Calculations with MACE-MPA-0 in MACE 0.3.16 were used to establish the strain along [001] under uniaxial stress at which Sr2ZrTiO6 (Fm-3m) attained a volume per atom of 13.32 Å³, with a tolerance of 0.01 Å³. The grid of settings comprised -3, -2, -1 and 0 % only.

The search began at 0 %, where the value was 13.46 Å³. Because stretching a crystal usually gives it more volume, and the result up to that point was too high, -1 % was chosen next. It gave 13.39 Å³. According to a linear estimate based on the last two runs, the target lay at about -2.0 %. The next run was therefore made at -2 %, giving 13.32 Å³. The result met the target of 13.32 Å³ within the tolerance, so no further runs were made.